Target maximum zone-centre phonon frequency without LO shift of Ti (hcp) reached through the biaxial strain in the (10-10) plane

The biaxial strain in the (10-10) plane at which the maximum zone-centre phonon frequency without LO shift of Ti (hcp) reaches 146 cm⁻¹, within 3 cm⁻¹, is sought by calculations with r2SCAN in VASP. Calculations are available for -2.4, -1.2, 0, +1.2 and +2.4 % only.

At -2.4 %, the first run yields 209 cm⁻¹. A value that is too high was obtained in the first run, which used the extreme setting. Only one side is therefore left, and 0 % is run next, giving 172 cm⁻¹. The target is estimated at about +1.7 % by a straight line through the last two points. A run at +1.2 %, the nearest available setting, gives 157 cm⁻¹. Linear estimation from the last two results gives about +2.1 %. At +2.4 %, the nearest setting available, 147 cm⁻¹ is obtained. This is within the tolerance, and the search is ended.